# Matching a wanted electron affinity within a set of films that contain selenium

Here we have 12 films that contain selenium. We want one whose electron affinity is 4.42 eV, give or take 0.05 eV. The runs use revTPSS in VASP 6.6.1, one candidate at a time. The atomic positions and cells had been relaxed with PBE before these runs. The table shows the band gap for each candidate. These values come from earlier calculations.

| candidate | crystal structure | film | band gap (eV) |
|---|---|---|---|
| CdPbTeSe(11-20) | R3m | 8.7 Å | 1.782 |
| In2CdSe4(101) | I-42m | 5.3 Å | 1.528 |
| Cd2SeS(11-20) | P3m1 | 8.6 Å | 1.847 |
| Si5Se2O8(0001) | – | 9 Å, Se at the surface | 2.638 |
| Cd3TeSeS(100) | Imm2 | 8.9 Å | 1.315 |
| PbSe(110) | rock salt | 11.0 Å | 0.198 |
| Li4SeS(11-20) | R-3m | 8.3 Å | 3.579 |
| Mg2SeS(11-20) | P3m1 | 10.4 Å | 3.307 |
| GeSe2(100) | Fdd2 | 9.8 Å | 1.294 |
| Y2Al2SeO5(11-20) | – | 11 Å, Se at the surface | 2.792 |
| Lu2Sc2SeO5(001) | – | 12 Å, Se at the surface | 0.527 |
| ZnHg4Se5(11-20) | R3m | 4.4 Å | 1.415 |

We choose the next candidate with a rule from earlier results. For films that contain selenium, the electron affinity is mostly smaller when the band gap is larger.

The search begins with ZnHg4Se5(11-20), which gives 4.14 eV. The value is below the target. Next comes Cd3TeSeS(100), whose band gap is smaller at 1.315 eV. The result is 4.16 eV. The result is too low. A crystal with a smaller band gap should help. We choose GeSe2(100), at 1.294 eV, and get 4.24 eV. This is too low. So we pick a crystal with a smaller band gap: Lu2Sc2SeO5(001), with 0.527 eV. It gives 4.42 eV. So this is the crystal we were looking for.